Strain normal to the plane of ZnSiN2 (R3m) as a function of biaxial strain in the (0001) plane

Task: find the biaxial strain in the (0001) plane at which ZnSiN2 (R3m) has a strain normal to the plane of 0.4 %, give or take 0.1 %. Each run uses PBE in VASP. Only a fixed set of settings is allowed: -1.6, -0.8, +0.8 and +1.6 %.

At +1.6 %, the starting point, the value is -0.7 %.

The current value is too low. It is known that a crystal that is stretched in a plane usually gets thinner across it. This points towards +0.8 %, which gives -0.4 %.

On a straight line through the last two results, the target lies at about -1.33 %. At -1.6 %, the nearest available setting, we get 0.8 %.

A linear estimate from the last two points puts the target near -0.80 %. We run at -0.8 %, the closest setting on offer, and get 0.4 %.

This is within the tolerance, so the search ends.

Here are all the runs from this section, listed in the order they were made.

```
strain (%)  normal strain (%)
1.6                      -0.7
0.8                      -0.4
-1.6                      0.8
-0.8                      0.4
```